For Zr3NbC4 (R-3m), I searched for the biaxial strain in the (0001) plane that sets its volume per atom to 12.57 Å³, within 0.03 Å³, using PET-OMat-S in UPET 0.3.1. The settings available to me were limited to -1, 0, +1 and +2 %.

At +1 %, the result is 12.77 Å³. So far the value was too high. It is well established that stretching a crystal usually gives it more volume, so the next setting to try was 0 %, and it gave 12.59 Å³. That result lies within the tolerance, so two runs were all it took.